A search by minimum direct gap among crystals with the fluorite structure

Among 8 crystals with the fluorite structure, we look for one that reaches a minimum direct gap of 5.76 eV, within 0.10 eV, calculating each candidate with HSE06@PBE in GPAW. PBEsol provides the relaxed crystal structures that these calculations start from.

We start from the mean atomic mass of each candidate, which the table gives:

| candidate | mean atomic mass (u) |
|---|---|
| CdF2 | 50.14 |
| PbCl2 | 92.70 |
| SrBr2 | 82.48 |
| BaF2 | 58.44 |
| PbF2 | 81.73 |
| ZrO2 | 41.07 |
| SrCl2 | 52.84 |
| SrF2 | 41.87 |

The choice follows a trend from earlier results for crystals with the fluorite structure: those with a higher mean atomic mass mostly have a smaller minimum direct gap. For SrBr2, the first candidate, the calculated minimum direct gap is 5.61 eV. The value falls short, so the search moves to a lower mean atomic mass. PbF2, at 81.73 u, returns 5.83 eV. The search ends with PbF2, whose value of 5.83 eV meets the target. In total it needs two runs.